At which biaxial strain in the (110) plane does the minimum direct gap of GaN (zinc blende) reach 1.86 eV, within 0.02 eV? I answer this with AM05 calculations in Elk. All calculations start from structures relaxed with another method, r2SCAN. You can choose among -1.2, 0, +1.2 and +2.4 %, since these are the settings at which runs can be done.

I start at 0 % and get 1.81 eV. Since the result is too low and one run shows no direction, I add a run at +1.2 %. It gives 1.61 eV.

Since the last step went the wrong way, I go to the other side, to -1.2 %, and obtain 1.86 eV. This meets the target of 1.86 eV within the tolerance, and the search stops.